Among 13 crystals of space group Cm, one is sought whose maximum zone-centre phonon frequency without LO shift equals 230 cm⁻¹ within 20 cm⁻¹. The candidates are calculated one after the other with MACE-MPA-0 in MACE.

Earlier calculations provide the mean nearest-neighbour distance for every candidate, as shown below.

```
candidate	mean nearest-neighbour distance (Å)
Zr3Hf3N4O6	2.09
Al4SbAsP2	2.42
Zr2V2SeS7	2.41
Al2GaIn2P5	2.42
Mg3Zn2HgO6	2.01
Sc3InO6	2.06
Si5Sn2Pb	2.49
YInB2N4	1.69
Zr2HfSi2GeN8	1.85
KEuAl2Au2	2.82
NaLaZr2O6	2.14
LaBi3O8	2.16
Al5BP3N3	1.96
```

Among crystals of space group Cm, the maximum zone-centre phonon frequency without LO shift has in earlier results mostly fallen as the mean nearest-neighbour distance rises, and the search is guided accordingly.

Starting with Al5BP3N3, the calculated maximum zone-centre phonon frequency without LO shift is 721 cm⁻¹.

The value is too high. Taking Si5Sn2Pb next, whose mean nearest-neighbour distance is 2.49 Å and thus larger, gives 378 cm⁻¹.

A straight line through the last two results puts the target at a mean nearest-neighbour distance of about 2.72 Å. Of the crystals left, KEuAl2Au2 comes nearest, with 2.82 Å. It gives 241 cm⁻¹.

This lies within the tolerance, and the crystal is accordingly the one sought.